## Biaxial strain in the (100) plane and the band gap of SiGeN2O (P2_1)

For SiGeN2O (P2_1), the question was at which biaxial strain in the (100) plane its band gap would equal 5.83 eV, within 0.03 eV. It was answered with PBE0@PBE calculations run in GPAW 26.7.0. Relaxed structures were taken from prior PBE calculations. Only -2, -1, 0, +1 and +2 % were available as settings for the runs.

The starting point was -2 %, where the value came out as 6.08 eV. The value from the first run, made at the edge of the available settings, was too high. This left settings on one side only. 0 % came next and gave 5.91 eV. The straight line through the two latest points met the target at about +0.9 %. At +1 %, the nearest available setting, the result was 5.78 eV. The search closed with no setting inside the tolerance. The results for 0 % and +1 %, two neighbouring settings, lay on either side of 5.83 eV. Of these, +1 % was closer, giving 5.78 eV. A linear estimate put the target at roughly +0.6 %.